Determination of the pressure at which SiH9C3Cl (P2_1/m) attains a target density

For SiH9C3Cl (P2_1/m), the pressure giving a density of 1.466 g/cm³, with a tolerance of 0.020 g/cm³, was searched for. The calculations were carried out at the HSE06+D3 level using VASP. No runs can be carried out except at 0, 2, 4 and 8 GPa.

The starting point was 0 GPa, for which 1.152 g/cm³ was found. A value that is too low has been obtained up to this point. Since pressure raises the density, the setting 2 GPa is selected next, and the result is 1.355 g/cm³. A linear estimate from the two most recent runs gives about 3.1 GPa. Since 4 GPa is the nearest available setting, it was used. The result was 1.476 g/cm³. The target of 1.466 g/cm³ is thus met within the tolerance, and the search is ended after three runs.